I wanted to know at which biaxial strain in the (001) plane the maximum zone-centre phonon frequency without LO shift of SmMn2Si2 (I4/mmm) reaches 353.70 cm⁻¹, within 1.00 cm⁻¹. I answered this with calculations using MACE-MPA-0 in MACE 0.3.16. I can only run the calculation at the following settings: -3, -2, -1 and 0 %.

The first run, at 0 %, gives 341.33 cm⁻¹.

The first run was at an extreme setting and gave a value that was too low. Only settings on one side of it remain, so I continued with -1 %, which gives 347.46 cm⁻¹.

The linear estimate from the last two runs is about -2.0 %. I used -2 %, the nearest setting available, and it gives 354.18 cm⁻¹.

I accepted this value, since it lies within the tolerance, and made no further runs.